# Search over biaxial strain in the (001) plane for a set mean nearest-neighbour distance in RuAs2 (Pnnm)

Calculations with PBE, run in VASP 6.6.1, are used to find the biaxial strain in the (001) plane at which RuAs2 (Pnnm) has a mean nearest-neighbour distance of 2.529 Å to within 0.003 Å. Runs can be performed only at 0, +1, +2 and +3 %.

First run: 2.465 Å at 0 %. So far the value is too low. It is known that stretching a crystal usually moves its atoms apart. Accordingly, +2 % is tried next and gives 2.513 Å. Drawing a straight line through the last two results gives about +2.7 %, so the next run is at +3 %, the nearest setting. It gives 2.529 Å. That is close enough to 2.529 Å, and the search finishes here.